We want the biaxial strain in the (0001) plane at which TaN (WC type) has a volume per atom of 10.797 Å³, give or take 0.040 Å³. To find it we run PBE calculations with CP2K 2026.2. Now, runs can be done at -1.5, 0, +1.5 and +3 %, but not at any other setting.

First we try +1.5 %. That gives 11.072 Å³. What we have so far is too high. Physics helps here: stretching a crystal usually gives it more volume. Following that, the next setting is -1.5 %, and it gives 10.530 Å³. From the last two runs, a straight line suggests about 0.0 %. So 0 % is next, being the nearest we have, and it comes out at 10.801 Å³. This lands close enough to 10.797 Å³, so we are done after three runs.

If you want the whole sequence at a glance, every run so far is in the table below, in the order it was made.

```
strain (%)	volume per atom (Å³)
1.5	11.072
-1.5	10.530
0	10.801
```